Which biaxial strain in the (100) plane gives MgWO4 (P2/c) a volume per atom of 10.80 Å³, within 0.01 Å³? Runs with r2SCAN in VASP settle this. The available settings are -0.8, 0, +0.8 and +1.6 %. Runs cannot be performed anywhere else.

The first run, at 0 %, gives 10.89 Å³.

The current result is too high. Given that stretching a crystal usually gives it more volume, −0.8 % is the sensible next choice, and it yields 10.80 Å³.

That lies within the tolerance, and the search is complete after two runs.